### Finding the biaxial strain in the (001) plane that gives Si3Sn (P-4m2) the volume per atom we want

So, for Si3Sn (P-4m2): which biaxial strain in the (001) plane brings its volume per atom to 24.44 Å³, to within 0.03 Å³? We'll work it out with GFN1-xTB, using tblite 0.8.0. Keep in mind that the choices are -1.6, -0.8, 0, +0.8 and +1.6 %. We can't do a run at any other setting.

At -1.6 %, the result is 23.74 Å³.

We know that stretching a crystal usually gives it more volume. With the current value too low, the sensible next step is 0 %, and that gives 24.10 Å³.

If you draw a straight line through the last two points, it reaches the target near +1.51 %. So we go to +1.6 %, the closest available, and get 24.43 Å³.

So we're within the tolerance, and that ends the search.

All the runs we just went through are collected below, in the order they were made.

```
strain (%)  volume per atom (Å³)
-1.6                       23.74
0                          24.10
1.6                        24.43
```